Our task concerns ZrHfTi2Si4 (Pmmm). We look for the pressure at which its mean nearest-neighbour distance is 2.672 Å, within 0.001 Å. The calculations use PET-OMAD-S and run in UPET. Keep in mind that only a few settings are available. They are 0, 3, 6 and 12 GPa.

First we try 0 GPa. We obtain 2.680 Å. The current value is too high. Here the physics helps, since pressure usually brings the atoms closer together. The next setting is therefore 6 GPa. It gives 2.666 Å. A straight line through the two latest points crosses the target at roughly 3.4 GPa. So we go to 3 GPa, the nearest setting. This gives 2.672 Å. The result is close enough to the target of 2.672 Å. We can stop the search now.